Which of the crystals of space group P-6m2 has the wanted Fermi velocity

Which of 13 crystals of space group P-6m2 has a Fermi velocity of 2.05 ×10⁵ m/s, within 0.30 ×10⁵ m/s? We calculate the Fermi velocity one candidate at a time with PBE in GPAW 26.7.0. We start from the known mean atomic mass of all candidates:

\begin{tabular}{lr}
\hline
candidate & mean atomic mass (u) \\
\hline
NaLiHg & 77 \\
Ni2PI & 69 \\
VWSb2 & 120 \\
Cu2BiSb & 114 \\
Al2NiAg & 55 \\
Cr2SbP & 64 \\
Fe2TeS & 68 \\
CdCu2Sn & 90 \\
Ni2TeS & 69 \\
SrGeSn & 93 \\
V2CO & 32 \\
HfAlC2 & 57 \\
GaAgAu2 & 143 \\
\hline
\end{tabular}

For crystals of space group P-6m2, earlier results link a higher mean atomic mass mostly to a higher Fermi velocity. We pick candidates with this in mind.

We start with Cr2SbP, which gives 2.65 ×10⁵ m/s. That is too high, so we take a crystal with a lower mean atomic mass: HfAlC2, with 57 u. It gives 3.89 ×10⁵ m/s. With HfAlC2, the value moves the wrong way, which shows that the mean atomic mass is not the only factor. We keep searching. We need a lower mean atomic mass and take V2CO, with 32 u. It returns 2.13 ×10⁵ m/s. With this the target 2.05 ×10⁵ m/s is reached, and this crystal is our answer. The search uses three runs.